This search looks among 10 films with (110) faces for an ionisation energy of 4.602 eV, within 0.050 eV, calculating one candidate at a time with r2SCAN in VASP. PBE was used beforehand to relax the crystal structures.

The table below lists the band gap of each candidate, taken from earlier calculations.

| candidate | crystal structure | film | band gap (eV) |
|---|---|---|---|
| YScN2(110) | P4/mmm | 21.3 Å | 0.41 |
| AgInTe2(110) | I-42d | 9.3 Å | 1.28 |
| CdBiS2Br(110) | C2/m | 7.8 Å | 2.33 |
| CuInS2(110) | I-42d | 5.9 Å | 1.15 |
| SiC(110) | zinc blende | 6.2 Å, H-capped | 2.86 |
| GaN(110) | zinc blende | 11.3 Å | 1.77 |
| Al3SbAs2(110) | – | 12 Å, Sb at the surface | 0.77 |
| PtSnSe4(110) | Imma | 8.2 Å | 0.45 |
| Sn(110) | diamond | 14.1 Å, H-capped | 0.18 |
| GaAs(110) | – | 10 Å, As at the surface | 1.13 |

Guiding the choice here is a trend from earlier results for films with (110) faces, in which a larger band gap mostly comes with a higher ionisation energy.

Starting with AgInTe2(110), the ionisation energy comes out as 5.393 eV. Too high. Next comes PtSnSe4(110), whose band gap is smaller at 0.45 eV, and it gives 5.708 eV. PtSnSe4(110) moved the result away from the target. Band gap is evidently not the only factor, and the search continues. Sn(110) follows, as its band gap of 0.18 eV is smaller and the last result was too high. The result is 4.614 eV. That value lies within the tolerance, and the search among crystals ends here after three runs.